**Locating the biaxial strain in the (10-10) plane that yields a desired volume per atom for MgCO3 (R-3c)**

The aim is a volume per atom of 9.40 Å³ (tolerance 0.02 Å³) for MgCO3 (R-3c), to be reached by varying the biaxial strain in the (10-10) plane. Calculations use PET-MAD-S 1.6 in UPET 0.3.1. Calculations are available only at -0.8, 0, +0.8 and +1.6 %.

We start at 0 % and obtain 9.28 Å³. The value obtained so far is too low. It is known that stretching a crystal usually gives it more volume, so the search moves to +0.8 % and obtains 9.39 Å³. The search is complete after two runs, since this value matches the target within the tolerance.